The task is to find the biaxial strain in the (11-20) plane that gives HfVPtSe6 (P3m1) a mean nearest-neighbour distance of 2.554 Å. The result may differ from the target by 0.001 Å. Each run uses PBE+D3(BJ) in GPAW. The available settings are limited to -2, -1, 0, +1 and +2 %.

We begin with a run at 0 %. This gives 2.564 Å. The current value is too high. From physics, stretching a crystal usually moves its atoms apart. The search therefore moves to −1 %. This run gives 2.554 Å. This value is close enough to 2.554 Å. The search ends after two runs.